## On the biaxial strain in the (001) plane required for a chosen in-plane stress in Ga4BiAs3 (Pmm2)

For Ga4BiAs3 (Pmm2), we seek the biaxial strain in the (001) plane that yields an in-plane stress of 0.4 GPa to within 0.1 GPa, by means of SevenNet-0 calculations in SevenNet 0.13.0. The settings considered here are limited to -1.5, -0.75, +0.75 and +1.5 %.

At -0.75 %, the first run returns -0.5 GPa. The present value is too low. Because more stretching needs more tensile stress, the appropriate next setting is +1.5 %, and this yields 0.8 GPa. A linear estimate based on the last two runs places the target near +0.81 %. The closest setting available is +0.75 %, which yields 0.4 GPa. This value meets the target within the tolerance, and no further calculations are required.